We looked for a crystal with a shear modulus of 26.9 GPa, give or take 2.0 GPa, among 9 crystals that contain gallium. Candidates were calculated one by one with r2SCAN in the unnamed code.

Earlier calculations have already provided the volume per atom for all candidates. They are:

```
candidate       structure  volume per atom (Å³)
YTiGa              P4/nmm                 21.67
MgGa2O4              Imma                 10.09
GaPd5P             P4/mmm                 14.75
Sr3TaGa3Si2O14       P321                 13.19
NaGaTe2            I4/mcm                 29.13
GaAgPtRu            F-43m                 14.90
AlGaIn2P4              Cm                 22.91
Ga2InSbAs2           P3m1                 26.74
AlGaInP3             P3m1                 22.12
```

The choice is guided by earlier results for crystals that contain gallium, where the shear modulus is mostly lower when the volume per atom is larger. First up is GaPd5P. Its shear modulus comes out at 68.3 GPa. That is too high, so next comes a crystal with a larger volume per atom: Ga2InSbAs2, at 26.74 Å³. It gives 34.0 GPa. Drawing a straight line through the last two points, the target should sit near a volume per atom of 29.22 Å³. NaGaTe2 is nearest among those left, with 29.13 Å³, and comes out at 7.3 GPa. This search comes up empty. The results from three runs and the selection rule put the wanted volume per atom between 26.74 Å³ and 29.13 Å³, and no remaining candidate has a value in that span. For reference, the closest was Ga2InSbAs2 at 34.0 GPa.